The aim is to find the strain along [100] under uniaxial stress at which BiSb3Te4S2 (Cm) has a volume per atom of 30.627 Å³, to within 0.020 Å³. The runs use PET-MAD-S 1.6+D3(BJ) in UPET 0.3.1. The settings available for the runs are -0.8, 0, +0.8 and +1.6 %, and no others.

The search opens with a run at 0 %, which gives 30.369 Å³.

Our value is too low, and stretching a crystal usually gives it more volume. The search therefore moves to +1.6 %, where we get 30.633 Å³. The result matches the target within the tolerance, so we stop here.